Sought here is the biaxial strain in the (001) plane at which Y2Si2O7 (C2/m) attains a mean nearest-neighbour distance of 1.7492 Å, within 0.0006 Å, as calculated with PBEsol in Quantum ESPRESSO 7.5. Runs are restricted to -1.5, 0, +1.5 and +3 %, and no intermediate settings can be computed.

At 0 %, the first run gives 1.7451 Å. So far the value is too low. Since stretching a crystal usually moves its atoms apart, the next setting lies on the side that corrects this, and +3 % gives 1.7523 Å. The last two runs, joined by a straight line, point to about +1.7 %. Taking the nearest setting, +1.5 %, gives 1.7493 Å. This meets the target: at +1.5 %, the value is 1.7493 Å, after three runs in total.

For reference, the complete set of runs is tabulated here in chronological order.

| strain (%) | mean nearest-neighbour distance (Å) |
|---|---|
| 0 | 1.7451 |
| 3 | 1.7523 |
| 1.5 | 1.7493 |